Using rev-vdW-DF2 in Quantum ESPRESSO, we look for the pressure at which Ga2GeBi2Te7 (P3m1) reaches a lattice parameter a of 4.2294 Å, allowing 0.0070 Å either way. Runs can only be done at the following settings: 0, 1.5, 3 and 6 GPa.

Our first run is at 6 GPa, with a result of 4.0904 Å. So far the result is too low. The physics helps here: pressure usually shortens the lattice parameters. Following that, we go to 3 GPa, which gives 4.1669 Å. Drawing a straight line through the last two results puts the target near 0.5 GPa. We run the closest setting, 0 GPa, and get 4.2426 Å. With 0 GPa and 3 GPa on either side of the target, 1.5 GPa is the natural next step. It gives 4.2091 Å. Between the neighbouring settings 0 GPa and 1.5 GPa, the result passes 4.2294 Å, but neither run is close enough to count. The best we have is 0 GPa, with 4.2426 Å. If the result changed linearly between the two, the target would be reached at about 0.6 GPa.